Screening crystals of three elements for a target c-axis lattice thermal conductivity at 300 K

We look for a crystal with a c-axis lattice thermal conductivity at 300 K of 13.8 W/(m K), within 0.9 W/(m K), among 9 crystals of three elements. Each candidate is calculated separately with PBEsol, using VASP 6.6.1. For each candidate, the Debye temperature has been computed before. The following table lists these values.

```
candidate         elastic Debye temperature (K)
ZnSnSb2 (I-42d)                             215
Bi2SeO2 (I4/mmm)                            241
YVO4 (I4_1/amd)                             487
Al3InP4 (I-42m)                             440
Ga3P2N (I-4m2)                              465
KLaS2 (R-3m)                                281
Sr2PBr (R-3m)                               242
NaPN2 (I-42d)                               779
ScBSe3 (R-3c)                               301
```

Previous work on crystals of three elements indicates that a higher Debye temperature usually accompanies a higher c-axis lattice thermal conductivity at 300 K. This relation helps decide which candidate to try next.

We begin with YVO4, for which the calculation gives 10.2 W/(m K).

The value is below the target. The next candidate therefore has a higher Debye temperature: NaPN2, at 779 K, gives 14.3 W/(m K).

The result falls within the tolerance, so this crystal is the one sought, found after two runs.